I looked among 13 crystals of space group I4/m for a Debye temperature of 287.2 K, within 20.0 K. The Debye temperature was calculated for one candidate after another, with PET-OMat-S in UPET 0.3.1.

The table below lists the mean nearest-neighbour distance of each candidate, taken from earlier calculations.

```
candidate,mean nearest-neighbour distance (Å)
CrPt4,2.744
Cu4Pd,2.560
ZrO2,2.002
V5CN4,2.020
Zr4HfN5,2.271
Sc4AlN5,2.173
Li4WO4,1.927
MnCrFe8Si2B4,2.112
Nb5S4,2.539
CrNi4,2.460
Pt4Mo,2.751
Hf5P4C,2.440
Ta4NbC4,2.145
```

I relied on a trend seen in earlier results for crystals of space group I4/m: where the mean nearest-neighbour distance is larger, the Debye temperature mostly falls. My first calculation was for Hf5P4C. The result is 372.1 K. Too high, so I looked for a larger mean nearest-neighbour distance and took Cu4Pd (2.560 Å). The result is 320.1 K. The result lies above the target, so the next candidate was CrPt4, with a larger mean nearest-neighbour distance of 2.744 Å. Its result is 283.0 K. So this is the crystal that the search was meant to find, reached after three runs.